## Choosing from crystals that contain magnesium on the basis of band gap

Which of 9 crystals that contain magnesium has a band gap of 4.5 eV, within 0.1 eV? The band gap is calculated for one candidate at a time with LDA in CP2K 2026.2. The table below lists the formation energy for each candidate, taken from earlier calculations.

```
candidate,structure,formation energy (eV/atom)
Mg6ZnCdSe8,C2/m,-1.003
Mg4Se3S,Pm-3m,-1.280
Mg2SiGeAs4,I-4,-0.268
CaMg2BiAs,P3m1,-0.774
MgPbO2,P4mm,-1.733
Mg2Tl3As3,P4mm,-0.026
Mg3ZnO4,R-3m,-2.526
Mg2Ge2As3P,C2,-0.255
Ca2Mg2OF6,Pmmn,-3.693
```

For crystals that contain magnesium, earlier calculations indicate that the band gap is mostly smaller where the formation energy is higher. The selection of candidates follows this trend.

1. Starting with MgPbO2, one obtains 1.6 eV.
2. With the result below the target, Ca2Mg2OF6 follows, having a formation energy of −3.693 eV/atom, which is lower. Its result is 4.5 eV.

With the target of 4.5 eV met within the tolerance, the search ends here, after two runs, with this crystal.